Target band gap of Hf3TeSe5 (single layer) and the corresponding share of Se replaced by S

Calculations with r2SCAN in VASP were used to find the share of Se replaced by S at which Hf3TeSe5 (single layer) attains a band gap of 1.086 eV, within 0.010 eV. The geometries were taken from an earlier relaxation with PBE. The settings available for the runs are limited to 0, 20, 60, 80 and 100 %.

The calculation at 20 %, the first of the series, gave 0.791 eV.
As the value was too low and the direction of change was not yet known, a second run was made at 0 %. It gave 0.770 eV.
Reversing the direction, a run was made at 60 %, which yielded 1.056 eV.
The direction proved correct but the step too small, and a further run at 80 % gave 1.115 eV.
The search was concluded without success. Neighbouring settings 60 % and 80 % give results on either side of 1.086 eV, but outside the tolerance. A linear estimate puts the target at roughly 70 %, while the best available result is 1.115 eV, for 80 %.

The table below gives every run in the sequence in which it was carried out.

| share replaced (%) | band gap (eV) |
|---|---|
| 20 | 0.791 |
| 0 | 0.770 |
| 60 | 1.056 |
| 80 | 1.115 |